# Determination of the share of Ta replaced by Nb that yields a prescribed lattice parameter b in Ta2O5 (Cmmm)

For Ta2O5 (Cmmm), the share of Ta replaced by Nb giving a lattice parameter b of 12.933 Å within 0.003 Å is searched for, using LDA as implemented in SIESTA 5.4.2. The settings considered here are restricted to 0, 25, 50, 75 and 100 %.

An initial run is made at 100 % and results in 12.955 Å. The first calculation used the setting at one end of the range and gave a value above the target. The search was accordingly restricted to the remaining side, where 50 % yielded 12.932 Å.

The target is thus reached within the tolerance, and the search was completed after two runs. Interpolated between the calculated points, exactly 12.933 Å would be obtained at approximately 52.2 %.